The goal here is to find, among 11 crystals of four elements, a crystal with a mean nearest-neighbour distance of 2.043 Å, within 0.040 Å. Each candidate is calculated separately with PBE in Quantum ESPRESSO 7.5.

The table below lists the mean atomic mass of each candidate, which is already known.

```
candidate    structure  mean atomic mass (u)
ZnIn4SiN6           Cm                 53.07
MgMoPb2O6        Fm-3m                 63.06
BaSrNb2O6       P4/mmm                 50.68
ScV2BrN2         P-6m2                 42.46
LiHf2AlO6         Pmm2                 48.69
Al2Ga4Sb3P3       Pmm2                 65.92
YScAl2N4            Pm                 30.48
Ni2RhIrMo12       Fm-3                 97.74
Cs2LiInBr6       Fm-3m                 86.70
GeBiSbTe4        I-4m2                130.54
BaCaTi2O6         P4mm                 36.91
```

In earlier results for crystals of four elements, the mean atomic mass and the mean nearest-neighbour distance mostly rise together, so a higher mean atomic mass points to a larger mean nearest-neighbour distance. This guides the choice.

For ScV2BrN2, the first candidate, the calculated mean nearest-neighbour distance is 2.113 Å.

The value lies above the target. We therefore choose a crystal with a lower mean atomic mass, namely BaCaTi2O6 (36.91 u), which gives 2.022 Å.

This result meets the tolerance, so this crystal is the one we wanted.